This search looks for the biaxial strain in the (0001) plane that gives WSeS (R3m) a density of 8.877 g/cm³, within 0.010 g/cm³. Each run is a calculation with SevenNet-l3i5+D3(BJ) in SevenNet. Runs were possible at a fixed set of values, namely -0.75, 0, +0.75 and +1.5 %.

A first run at 0 % returns 8.983 g/cm³. A known effect guides the next step: stretching a crystal usually lowers its density. The value so far is too high. So the search moves to +1.5 %. That run gives 8.787 g/cm³. The last two runs define a straight line. It hits the target at roughly +0.81 %. At +0.75 %, the nearest setting, the value is 8.883 g/cm³. This meets the target closely enough, and the search ends.